The question is this. At which share of P replaced by As does the lattice parameter b of MgP4 (P2_1/c) reach 5.36 Å, within 0.02 Å? We answer it with calculations using HSE06 in VASP. Not every setting can be computed. The runs are limited to 0, 12.5, 50, 75 and 100 %.

At 0 %, the starting point, the value comes out as 5.08 Å. The opening run, at one extreme of the settings, fell short of the target. Because of this, only settings on one side are left. We try 50 % next and obtain 5.27 Å. Drawing a straight line through the last two results, we expect the target near 74 %. We run at 75 %, the closest setting available, and obtain 5.36 Å. The result lies within the tolerance, so no further runs are needed.

For reference, all of these runs are collected in the table that follows. They appear in the order in which they were carried out.

\begin{tabular}{lr}
\hline
share replaced (\%) & b (Å) \\
\hline
0 & 5.08 \\
50 & 5.27 \\
75 & 5.36 \\
\hline
\end{tabular}